Which of 17 crystals of two elements has a transverse speed of sound of 1.9 km/s, within 0.2 km/s? We calculated the transverse speed of sound with PET-OMAD-S in UPET 0.3.1, one candidate at a time. For each candidate, the mean nearest-neighbour distance is known from earlier calculations, as shown in the following table.

\begin{tabular}{lr}
\hline
candidate & mean nearest-neighbour distance (Å) \\
\hline
MgO (wurtzite) & 1.98 \\
Ag3Pt (P6\_3/mmc) & 2.82 \\
TaIr3 (Cu3Au type) & 2.75 \\
La2O3 (R-3c) & 2.37 \\
NbGe2 (I4/mmm) & 2.75 \\
SiGe9 (Cm) & 2.43 \\
CaLa (P4/mmm) & 3.60 \\
SiS2 (P3\_221) & 2.14 \\
LiHg (CsCl type) & 2.82 \\
InP (P4\_2/mnm) & 2.53 \\
Al3Cu (Cu3Au type) & 2.75 \\
ScB2 (P6/mmm) & 2.04 \\
CrSi2 (P6\_222) & 2.45 \\
SrB6 (Pm-3m) & 1.89 \\
Si7Sn (Amm2) & 2.38 \\
WO3 (P4/nmm) & 1.83 \\
Ge2Sn (I4\_1/amd) & 2.55 \\
\hline
\end{tabular}

The choice of candidates followed a trend from earlier results for crystals of two elements. In these, the transverse speed of sound mostly falls as the mean nearest-neighbour distance rises.

WO3 was calculated first. It gives 3.7 km/s.

The value is too high. The next candidate, La2O3, has a larger mean nearest-neighbour distance of 2.37 Å and gives 2.0 km/s.

It is therefore the crystal we were looking for. The search took two runs.